Among 13 crystals of two elements, we searched for one with a maximum atomic spin moment of 0.719 μB to within 0.080 μB. Each candidate was calculated in turn with LDA as implemented in VASP 6.6.1. All structures were first relaxed with PBE, a method other than the one used here. The table below lists the density of states near the Fermi level of each candidate, taken from earlier calculations.

\begin{tabular}{lrr}
\hline
candidate & structure & DOS within 0.2 eV of the Fermi level (states/eV per atom) \\
\hline
Fe3Si & Fm-3m & 0.97 \\
NiO & rock salt & 1.00 \\
CuRh2 & I4/mcm & 1.83 \\
Ni3Pt & R-3m & 1.77 \\
Ni3Ru & R-3m & 1.78 \\
FeMo & P4/mmm & 0.94 \\
LuCo2 & cubic Laves & 1.41 \\
FeNi3 & Cu3Au type & 0.85 \\
Ni3Sn & R-3m & 1.52 \\
Ni3Pd & Cu3Au type & 1.81 \\
FeGe & P2\_13 & 0.95 \\
CoCu & C2/m & 0.94 \\
CoRh & WC type & 1.40 \\
\hline
\end{tabular}

In earlier results for crystals of two elements, crystals whose density of states near the Fermi level is higher mostly have a smaller maximum atomic spin moment. We rely on this trend when selecting candidates. The first calculation, for CoRh, gave 1.795 μB. The value was too high. The next candidate, CuRh2, has a higher density of states near the Fermi level of 1.83 states/eV per atom, and it gave 0.584 μB. From the last two results, a linear estimate puts the target at a density of states near the Fermi level of roughly 1.78 states/eV per atom. Among those left, Ni3Ru is nearest with 1.78 states/eV per atom. It yielded 0.417 μB. Ni3Ru did not follow the rule of thumb, since its result lay further from the target. The density of states near the Fermi level is thus only a partial guide. With the result below the target, we turned to Ni3Pt, whose density of states near the Fermi level of 1.77 states/eV per atom is lower. It yielded 0.666 μB. It is therefore the crystal that was looked for. The search required four runs.